Matching a target minimum direct gap within crystals of space group F-43m

Question: which of 13 crystals of space group F-43m has a minimum direct gap of 1.8 eV, within 0.1 eV? The minimum direct gap is calculated with HSE06@PBE in GPAW, one candidate at a time. The structures were relaxed beforehand with PBE, a different method. The table gives the known mean atomic mass for every candidate.

\begin{tabular}{lr}
\hline
candidate & mean atomic mass (u) \\
\hline
K2ZrZnS4 & 45 \\
HfSnO4 & 60 \\
MgAl4CdO8 & 27 \\
Ge5SnN8 & 42 \\
BaCaLaAsO6 & 49 \\
GeCO4 & 25 \\
KSrLaTeO6 & 49 \\
CsRbSnBr6 & 91 \\
MoSBr & 69 \\
ZnIn4CdO8 & 55 \\
WSBr & 99 \\
BaCaLuAsO6 & 52 \\
RbSrLaWO6 & 59 \\
\hline
\end{tabular}

The choice is guided by earlier results for crystals of space group F-43m: a higher mean atomic mass has mostly come with a smaller minimum direct gap.

1. MgAl4CdO8 comes first. Its minimum direct gap is 5.1 eV.
2. To come down, the next choice is HfSnO4, whose mean atomic mass of 60 u is higher. It gives 5.5 eV.
3. Against the rule of thumb, HfSnO4 lands further from the target. The mean atomic mass alone does not decide the result, and the search continues. To come down, the next choice is WSBr, whose mean atomic mass of 99 u is higher. It gives 1.8 eV.

The result meets the target of 1.8 eV, which ends the search with this crystal.